At which strain along [100] under uniaxial stress does the mean nearest-neighbour distance of Ba2HfTiO6 (P4/mmm) come to 2.196 Å, within 0.001 Å? We determine this with MACE-MPA-0 in MACE 0.3.16. Only the settings -2.25, -1.5, -0.75 and 0 % are open to calculation.

We start at -1.5 % and obtain 2.188 Å. So far the result is too low, and stretching a crystal usually moves its atoms apart. The search therefore continues with -0.75 % and obtains 2.192 Å. A linear estimate from the last two runs places the target near 0.00 %. We run at 0 %, the closest setting available, and obtain 2.197 Å. The result meets the target within the tolerance, and the search stops after three runs.